Out of 11 crystals that contain gallium, the goal is one with a minimum direct gap of 4.283 eV, within 0.100 eV. Candidates are calculated one after another with G0W0@PBE in VASP 6.6.1. The crystal structures were relaxed beforehand with PBE, not with the method used for these values. The mean atomic mass of each candidate, known in advance, is listed here.

| candidate | structure | mean atomic mass (u) |
|---|---|---|
| GaBAs2 | P-4m2 | 57.59 |
| Ga3InP4 | R3m | 55.99 |
| YGa2BiO6 | R3 | 53.33 |
| AlGaO3 | R-3 | 28.94 |
| AlGa3As2P2 | Amm2 | 55.99 |
| GaIn2AsP2 | P3m1 | 72.71 |
| Ga4As3P | R3m | 66.83 |
| ScAl2GaN4 | P4mm | 28.08 |
| LiGaO2 | P3m1 | 27.17 |
| Ga2SeS2 | Imm2 | 56.51 |
| GaInBi2O6 | P-6m2 | 69.85 |

What helps in picking candidates is that, for crystals that contain gallium, earlier results mostly pair a higher mean atomic mass with a smaller minimum direct gap. First up is AlGa3As2P2, with a minimum direct gap of 1.816 eV. That is too low, so the next candidate should have a lower mean atomic mass: AlGaO3, with 28.94 u. It gives 6.013 eV. The result is above the target, so I moved to a crystal with a higher mean atomic mass, namely YGa2BiO6 (53.33 u). That gives 4.282 eV. So this crystal is the one, found after three runs.